Picking a crystal by effective hole mass from crystals of space group I-42m

Among 13 crystals of space group I-42m, I want the one whose effective hole mass comes to 0.34 mₑ within 0.05 mₑ. The effective hole mass is calculated with r2SCAN in VASP, candidate by candidate. From earlier calculations I already have the minimum direct gap of each candidate:

| candidate | minimum direct gap (eV) |
|---|---|
| ZnAu2SiS4 | 0.771 |
| SrAl2SnO6 | 1.438 |
| Zn2AgBO4 | 1.806 |
| Mg2AlCuTe4 | 1.949 |
| SrCaZr2O6 | 4.322 |
| Al4SbAsP2 | 1.403 |
| CdAg2SiTe4 | 0.625 |
| LuScAl2O6 | 3.461 |
| CaZr2PbO6 | 3.824 |
| SrZrAl2O6 | 3.245 |
| Ga4SbAsP2 | 0.973 |
| ZrHf2SnSe8 | 1.066 |
| In4SbAsP2 | 0.322 |

Among crystals of space group I-42m, a larger minimum direct gap has mostly gone with a larger effective hole mass in earlier results, so I let the minimum direct gap guide my choice.

First candidate: In4SbAsP2. Its effective hole mass comes out as 0.07 mₑ. Too low, so next a crystal with a larger minimum direct gap: Ga4SbAsP2, at 0.973 eV. It gives 0.15 mₑ. Since the value is too low, I pick Al4SbAsP2, whose minimum direct gap is larger at 1.403 eV. Result: 0.29 mₑ. This is the crystal I was looking for, and the search ends after three runs.